## Dependence of the lattice parameter c of Ni3PdSiGe (Pmma) on pressure

A target lattice parameter c of 8.055 Å, with a tolerance of 0.006 Å, is set for Ni3PdSiGe (Pmma). The required pressure is located by calculations with r2SCAN in VASP. Runs are possible only at the following settings: 0, 1.5, 3, 4.5 and 6 GPa.

A first run is made at 0 GPa and gives 8.115 Å. Because pressure usually shortens the lattice parameters, and the value so far is too high, the search was moved to 1.5 GPa. A value of 8.085 Å was found. A linear estimate from the last two runs places the target at about 3.0 GPa. The run is made at 3 GPa, the nearest available setting, and gives 8.056 Å. The target of 8.055 Å is thereby met within the tolerance. No further runs are needed.